## Among crystals that contain tantalum: a crystal with a specified formation energy

The aim is to find, among 10 crystals that contain tantalum, one with a formation energy of -2.7564 eV/atom, to within 0.1000 eV/atom. The formation energy is calculated with PBEsol in SIESTA 5.4.2, one candidate at a time. Earlier calculations give the following mean nearest-neighbour distance for each candidate.

```
candidate,structure,mean nearest-neighbour distance (Å)
TaNb2VN4,P3m1,2.17
TaVTe4,P2/m,2.73
TaCu3,Cu3Au type,2.65
Ta3AlCo8,C2/m,2.46
TiTaRu2,P4/mmm,2.67
Ta3NbO8,C2/m,2.01
TaWMo,Fmm2,2.72
HfTaSi,P3_212,2.78
TaO2,P4_2/mnm,2.00
TaNbP2,Pmm2,2.52
```

Earlier results for crystals that contain tantalum show that those with a larger mean nearest-neighbour distance mostly have a higher formation energy, which guides the choice.

A first calculation, for TaNbP2, gives -1.0731 eV/atom. Above target. Next is TaO2, whose mean nearest-neighbour distance is smaller, at 2.00 Å. It returns -2.8257 eV/atom. Close enough to -2.7564 eV/atom, so this crystal is the one looked for.